# Matching a wanted effective electron mass within crystals that contain oxygen

I searched 14 crystals that contain oxygen for an effective electron mass of 0.7 mₑ, allowing 0.1 mₑ either way, calculating one candidate at a time with revPBE in SIESTA. The geometries were relaxed with PBEsol in a separate step before I ran these calculations.

Earlier calculations give the minimum direct gap for all candidates. I list them below.

```
candidate	structure	minimum direct gap (eV)
Ba2HfPbO6	P4/mmm	0.7
K2TaNbO6	R3m	2.0
TiSnPb2O6	Amm2	2.3
Ba2TaAlO6	P4/mmm	1.3
NaYGe2O6	P4/mmm	1.9
Sr3HfSnO7	I4mm	3.4
YTaO4	P2_1	3.3
Sc2AgAuO4	P-6m2	2.2
LaLu2AlO6	I4/m	2.4
TaNbH2O6	R3	2.8
ZrHf3O8	Pmm2	4.5
MgTa2O6	P4_2/mnm	2.9
ScZnAlO4	R3m	3.6
Ba2TiPbO6	P4/mmm	1.1
```

For crystals that contain oxygen, the earlier data suggest a pattern: the minimum direct gap and the effective electron mass mostly rise together. So when I needed a larger effective electron mass, I looked at candidates with a larger minimum direct gap. For the first candidate, YTaO4, I obtained 1.4 mₑ. The value lies above the target, so I went on to Ba2TaAlO6, whose minimum direct gap is smaller (1.3 eV). It gave 0.4 mₑ. From a linear estimate through the last two results, the target lies near a minimum direct gap of 1.9 eV. The closest remaining candidate is NaYGe2O6, at 1.9 eV. It gave 0.2 mₑ. With NaYGe2O6 the value moved away from the target, which the rule of thumb did not predict. The minimum direct gap is not the whole story, and I continued. Since the result was too low, the next candidate needed a larger minimum direct gap. I chose MgTa2O6, with 2.9 eV, and got 1.7 mₑ. A straight line through the last two results puts the target at a minimum direct gap of about 2.2 eV. Of the candidates left, Sc2AgAuO4 comes nearest with 2.2 eV, and it gave 0.7 mₑ. With this result within the tolerance, the search is over after five runs, and this is the crystal I was after.